Search for a target density of states near the Fermi level among crystals that contain nitrogen

The aim is a crystal among 8 crystals that contain nitrogen whose density of states near the Fermi level is 0.49 states/eV per atom, within 0.01 states/eV per atom. The density of states near the Fermi level is obtained with optB88-vdW in Quantum ESPRESSO for one candidate after another. The table lists the mean nearest-neighbour distance of each candidate from earlier calculations.

```json
[
  {"candidate": "MoN", "structure": "NiAs type", "mean nearest-neighbour distance (Å)": 2.183},
  {"candidate": "ZrN", "structure": "rock salt", "mean nearest-neighbour distance (Å)": 2.298},
  {"candidate": "WN", "structure": "NiAs type", "mean nearest-neighbour distance (Å)": 2.197},
  {"candidate": "WN", "structure": "WC type", "mean nearest-neighbour distance (Å)": 2.205},
  {"candidate": "ZrNbCN", "structure": "P4/mmm", "mean nearest-neighbour distance (Å)": 2.266},
  {"candidate": "TaN", "structure": "rock salt", "mean nearest-neighbour distance (Å)": 2.209},
  {"candidate": "HfN", "structure": "rock salt", "mean nearest-neighbour distance (Å)": 2.265},
  {"candidate": "WN", "structure": "rock salt", "mean nearest-neighbour distance (Å)": 2.181}
]
```

For crystals that contain nitrogen, earlier results link the mean nearest-neighbour distance to the density of states near the Fermi level: where the mean nearest-neighbour distance is larger, the density of states near the Fermi level is mostly lower. The choice of candidates follows this.

First, WN (rock salt) is calculated: 0.67 states/eV per atom.

The target lies below this value, so HfN, at a larger mean nearest-neighbour distance of 2.265 Å, is calculated next: 0.31 states/eV per atom.

By a straight line through the two latest results, the target lies near a mean nearest-neighbour distance of 2.223 Å. The nearest remaining candidate is TaN, with 2.209 Å, which gives 0.43 states/eV per atom.

The last two results, joined by a straight line, point to a mean nearest-neighbour distance of about 2.181 Å. MoN, at 2.183 Å, is the closest left and gives 0.49 states/eV per atom.

MoN yields 0.49 states/eV per atom and ends the search after four runs.